Using VASP with PBE, runs at several settings were made to find the biaxial strain in the (0001) plane at which the electronic permittivity of Al2O3 (R-3c) is 3.300, within 0.007. Only the settings -3, -1.5, 0, +1.5 and +3 % were available for the runs.

Starting at −3 %, the calculation returns 3.201. A value below the target was obtained in the first run, which used a setting at one end of the range. The search is therefore continued on the one remaining side, with −1.5 %. The result is 3.228.

From a linear estimate based on the last two runs, the target should be reached at about +2.5 %. Running at the nearest available setting, +3 %, gives 3.348. A linear estimate from the last two runs puts the target near +1.2 %, so I chose the nearest available setting, +1.5 %, where the result is 3.301. This value is sufficiently close to the target, and so no further runs were needed.